Out of 11 crystals that contain zinc, which one has a minimum direct gap of 0.548 eV (within 0.100 eV)? To find out, we calculated the minimum direct gap for the candidates one after the other, using WC in GPAW.

From earlier calculations we already know the formation energy for every candidate. These values are shown here:

| candidate | formation energy (eV/atom) |
|---|---|
| ZnCdSe2 (R3m) | -0.595 |
| Zn2AsI (R3m) | -0.294 |
| ZnCdSeS (P3m1) | -0.658 |
| Sc4ZnCdO8 (F-43m) | -2.941 |
| Zn6SeS5 (P3m1) | -0.797 |
| MgZnO2 (Pmn2_1) | -2.071 |
| Zn3CdS4 (P3m1) | -0.759 |
| ZnAl4CdO8 (F-43m) | -2.576 |
| CaZnO2 (R3m) | -2.056 |
| LiZnSb (P6_3mc) | -0.376 |
| ZnCdSe2 (P-4m2) | -0.606 |

Among crystals that contain zinc, earlier results show that a smaller minimum direct gap is mostly found where the formation energy is higher. This guided our choice.

For ZnAl4CdO8, our first candidate, we get a minimum direct gap of 3.176 eV. This is higher than we want, so we went to Zn2AsI, whose formation energy of -0.294 eV/atom is higher. We get 0.275 eV. Following a straight line through the last two points, the target should be at a formation energy of roughly -0.509 eV/atom. ZnCdSe2 (R3m) (-0.595 eV/atom) is the closest remaining candidate, and it gives 0.596 eV. This crystal fits the target of 0.548 eV, and the search ends after three runs.